At which strain along [010] under uniaxial stress does the volume per atom of Ag3Au (Pmmn) reach 16.75 Å³, within 0.02 Å³? Calculations with EAM in LAMMPS 22 Jul 2025 answer this. Runs are possible only at -2.4, -1.2, 0, +1.2 and +2.4 %.

First run: 0 %, giving 16.91 Å³.

So far the result is too high. Because stretching a crystal usually gives it more volume, the search turns to -1.2 %. The run there gives 16.82 Å³.

By a linear estimate, the target lies at about -2.1 %. Running at the nearest setting, -2.4 %, yields 16.75 Å³.

The target of 16.75 Å³ is met within the tolerance, and the search is complete after three runs.